We used the unnamed code with r2SCAN to work out which shear strain between [001] and [110] gave Ir (fcc) a Fermi velocity of 7.909 ×10⁵ m/s, allowing 0.010 ×10⁵ m/s either way. Only the settings 0, +2.25, +4.5 and +6.75 % are admissible for the calculations.

To begin with we ran at 0 %, and the result was 8.174 ×10⁵ m/s. That first run, at the outermost setting, gave a value that was too high. Nothing lay past it, so we went the other way to +2.25 %, and the result was 8.127 ×10⁵ m/s.

Since the last step had not gone far enough, we went on past it to +4.5 %. That gave 8.034 ×10⁵ m/s. Going by a straight line through the two latest results, the target sat at roughly +7.5 %. The closest setting on offer was +6.75 %, which came out at 7.908 ×10⁵ m/s. With 7.908 ×10⁵ m/s at +6.75 %, the target was met. That took four runs in total.